Calculations with PET-MAD-S 1.6 in UPET are performed on one candidate at a time to find which of 13 crystals that contain arsenic has an isotopically pure lattice thermal conductivity at 300 K of 39.3 W/(m K), within 2.0 W/(m K).

The mean atomic mass is already known for each candidate and is listed in the following table.

```
candidate  structure  mean atomic mass (u)
Ga5SbAsP3        R3m                    64
GaB2SbAs2       P3m1                    60
Al7Sb6As         R3m                    71
GaAlAs2        I-42d                    62
Al2GaAsP2      I-4m2                    43
B4AsN3         P-43m                    20
Ga2InAs2P       P3m1                    73
Al2SbAs       Pmn2_1                    63
B3SbAsP         P3m1                    43
BaLiAs         P-6m2                    73
BaCd2As2       P-3m1                   102
Al5As4P         Imm2                    47
Al3AsP2         Imm2                    36
```

For crystals that contain arsenic, it is known from earlier results that the isotopically pure lattice thermal conductivity at 300 K is mostly lower where the mean atomic mass is higher. This relation served as a guide in the search. The search is begun with Al2SbAs, giving 33.7 W/(m K). To raise the result, a crystal with a lower mean atomic mass is selected: GaAlAs2 (62 u). Its calculation yields 37.9 W/(m K). This crystal is therefore the one that was sought, and the search was concluded after two runs.